Among 8 crystals that contain tin, which has a maximum zone-centre phonon frequency without LO shift of 783.24 cm⁻¹, within 20.00 cm⁻¹? To find out, we calculated the maximum zone-centre phonon frequency without LO shift of one candidate at a time with HSE06 in VASP 6.6.1.

The following table gives the known mean atomic mass of each candidate.

| candidate | mean atomic mass (u) |
|---|---|
| ZnSnP2 (I-42d) | 62 |
| TaIrSn (half-Heusler) | 164 |
| BaSnO3 (cubic perovskite) | 61 |
| SnO2 (rutile) | 50 |
| ZrPdSn (half-Heusler) | 105 |
| HfPdSn (half-Heusler) | 135 |
| SiSn (P-3m1) | 73 |
| TiPdSn (half-Heusler) | 91 |

For crystals that contain tin, earlier results indicate that the maximum zone-centre phonon frequency without LO shift is mostly lower where the mean atomic mass is higher. The choice of candidates follows this trend. The first candidate is ZrPdSn, whose maximum zone-centre phonon frequency without LO shift comes out as 198.40 cm⁻¹. Too low a value calls for a lower mean atomic mass. The next candidate is SnO2, at 50 u, and it gives 774.60 cm⁻¹. This crystal is the one we were looking for, and the search ends here.